The task is to find the strain along [010] under uniaxial stress that gives AlGa2N3 (Cmc2_1) a mean nearest-neighbour distance of 1.9186 Å, to within 0.0005 Å. The runs use PBEsol in VASP. Calculations are available only at the following settings: 0, +1.2, +2.4 and +3.6 %.

At 0 %, the result is 1.9075 Å.

So far the result is too low. It is known that stretching a crystal usually moves its atoms apart. The search therefore continues with +1.2 % and obtains 1.9116 Å.

Drawing a straight line through the last two results puts the target near +3.2 %. At the nearest setting, +3.6 %, the result is 1.9184 Å.

The search is complete, since the result now meets the target of 1.9186 Å within the tolerance. It used three runs.